To find which of 10 crystals of space group P3m1 reaches an effective electron mass of 0.079 mₑ within 0.010 mₑ, we ran PBE calculations in GPAW 26.7.0, one candidate at a time. All calculations started from structures that had been relaxed with PBEsol. Values of band gap for all candidates were available from earlier calculations:

| candidate | band gap (eV) |
|---|---|
| CsRbSnF6 | 5.58 |
| MgZnPbS3 | 0.69 |
| ScAlIn2As4 | 0.59 |
| Mg4Te3Se | 2.06 |
| Sc2AlGa3N6 | 1.40 |
| ZnCd2HgS4 | 0.67 |
| ZnPb3Se4 | 0.71 |
| MgBeSe2 | 2.54 |
| Zn5HgTe4Se2 | 0.42 |
| Zn4Te3Se | 0.71 |

Earlier results for crystals of space group P3m1 showed that those with a larger band gap mostly have a larger effective electron mass. This guided the choice of candidates.

A first calculation for Mg4Te3Se gave 0.210 mₑ. Too high. The next candidate, ZnPb3Se4, had a smaller band gap of 0.71 eV and came out at 0.454 mₑ. ZnPb3Se4 did not follow the rule of thumb: its result lay further from the target. The band gap was not all that mattered, so we kept going. Since the result was too high, we chose Zn5HgTe4Se2, with a smaller band gap (0.42 eV). Its result was 0.064 mₑ. The value was below the target. We moved to a larger band gap and took ScAlIn2As4 (0.59 eV), which gave 0.083 mₑ. This crystal met 0.079 mₑ, which ended the search after four runs.